## Screening crystals that contain hafnium for a target density

Question: which of 14 crystals that contain hafnium reaches a density of 3.217 g/cm³, to within 0.300 g/cm³? Candidates are run one after another with SevenNet-0 in SevenNet. Here is the mean atomic mass of every candidate, known beforehand:

| candidate | structure | mean atomic mass (u) |
|---|---|---|
| LuZrHf2 | Pmm2 | 155.79 |
| Zr3HfO8 | R-3m | 48.35 |
| ZrHf2SnO8 | Amm2 | 57.91 |
| ZrHf3Pb4O12 | I4mm | 82.37 |
| ZrHfSiO6 | P2 | 43.75 |
| HfCo | CsCl type | 118.71 |
| ZrHf2NbO8 | R3m | 55.76 |
| Hf2NbGeO8 | C2/m | 54.21 |
| ZrHf2TiO8 | Cm | 52.01 |
| HfRhGe | P-62m | 118.01 |
| ZrHf2TaO8 | Pmm2 | 63.10 |
| Zr3HfPb4O12 | I4mm | 73.65 |
| Hf2CO | P-3m1 | 96.25 |
| Zr2HfTiO8 | C222 | 44.73 |

Among crystals that contain hafnium, a higher mean atomic mass has mostly gone with a higher density in earlier results, and the search uses that as a guide.

1. The first candidate is Zr2HfTiO8, with a density of 5.320 g/cm³.
2. The result is above the target, so the next candidate should have a lower mean atomic mass. ZrHfSiO6, with 43.75 u, comes out at 3.424 g/cm³.

That matches the target of 3.217 g/cm³, so the search ends here.